Which of 13 molybdenum-doped crystals has a substitution energy of -0.572 eV, within 0.100 eV? We calculate the substitution energy one candidate at a time with PBEsol in the unnamed code. The following table collects the distance to the site's neighbours of the candidates from earlier calculations.

| candidate | crystal structure | defect | mean distance to neighbours (Å) |
|---|---|---|---|
| Ta3CN2 | R32 | Mo-doped, cell of 24 atoms | 2.214 |
| ZnS | P6_3mc | Mo-doped, cell of 48 atoms | 2.313 |
| In2O3 | R-3c | Mo-doped, cell of 40 atoms | 2.073 |
| Ta4NbN5 | P-6m2 | Mo-doped, cell of 40 atoms | 2.203 |
| NbIr | P4/mmm | Mo-doped, cell of 32 atoms | 2.757 |
| ZnO | wurtzite | Mo-doped, cell of 36 atoms | 1.963 |
| ZrVF6 | Fm-3m | Mo-doped, cell of 32 atoms | 2.053 |
| Mg2TaN3 | C2/m | Mo-doped, cell of 36 atoms | 2.089 |
| TiAl6W | P4/mmm | Mo-doped, cell of 32 atoms | 2.782 |
| NbNi3 | Pmmn | Mo-doped, cell of 32 atoms | 2.545 |
| Ti3Se4 | P6_3/m | Mo-doped, cell of 28 atoms | 2.575 |
| TaN | WC type | Mo-doped, cell of 36 atoms | 2.209 |
| Ta2VC3 | Immm | Mo-doped, cell of 30 atoms | 2.190 |

For molybdenum-doped crystals, earlier results show that the substitution energy mostly falls as the distance to the site's neighbours rises, with a larger distance to the site's neighbours giving a lower substitution energy. This steers the search. Our first calculation, for Mo-doped Mg2TaN3, yields a substitution energy of 2.856 eV. Too high. We therefore turn to Mo-doped NbIr, whose distance to the site's neighbours is larger at 2.757 Å, and obtain 0.253 eV. The result is too high, so we move to a crystal with a larger distance to the site's neighbours: Mo-doped TiAl6W, with 2.782 Å. It gives -0.636 eV. This crystal is the one the search looks for, so it ends here.